# PtSn (NiAs type): reaching a target lattice parameter a by varying the share of Pt replaced by Ag

Search for PtSn (NiAs type): at what share of Pt replaced by Ag is the lattice parameter a equal to 4.242 Å, within 0.002 Å? Each run is a PBE calculation in CP2K. Runs are available only at 0, 6.25, 12.5 and 25 %.

First run: 0 %, giving 4.214 Å. The first run used the setting at the end of the range, and its value was too low. Only settings on one side remain. The next run uses 12.5 % and gives 4.241 Å. This meets the target of 4.242 Å. No further runs.